# Screening films that contain magnesium for a chosen ionisation energy

We are looking for an ionisation energy of 3.19 eV, within 0.05 eV, among 10 films that contain magnesium. The ionisation energy is calculated for one crystal at a time, with WC in SIESTA. The atomic positions and cell shapes were taken from a relaxation with PBE. The table below lists the band gap of each candidate, known from earlier calculations.

\begin{tabular}{lrrr}
\hline
candidate & crystal structure & film & band gap (eV) \\
\hline
Mg3HgSeS3(11-20) & P3m1 & 4.1 Å & 2.72 \\
MgZnO2(11-20) & P3m1 & 4.9 Å & 2.28 \\
MgZnCdTe3(11-20) & P3m1 & 6.8 Å & 1.97 \\
Mg2ZnO3(001) & Immm & 9.1 Å & 1.46 \\
Mg2ZnCdO4(010) & Cm & 8.4 Å & 1.63 \\
MgZn2HgO4(11-20) & P3m1 & 6.7 Å & 1.10 \\
MgCd2Te2Se(11-20) & P3m1 & 6.8 Å & 1.89 \\
Mg3ZnO4(11-20) & P3m1 & 6.6 Å & 2.47 \\
MgCd4TeS4(100) & I-4m2 & 6.4 Å & 1.25 \\
CaMgGe(110) & half-Heusler & 9.6 Å & 0.79 \\
\hline
\end{tabular}

This trend holds for films that contain magnesium in earlier results: a larger band gap mostly comes with a higher ionisation energy. It helps us decide which candidate to try. As a first try we take MgCd4TeS4(100). The calculated ionisation energy is 5.06 eV. Too high a result points to a smaller band gap, and CaMgGe(110), at 0.79 eV, is calculated next, yielding 3.19 eV. So this crystal is the one we were looking for.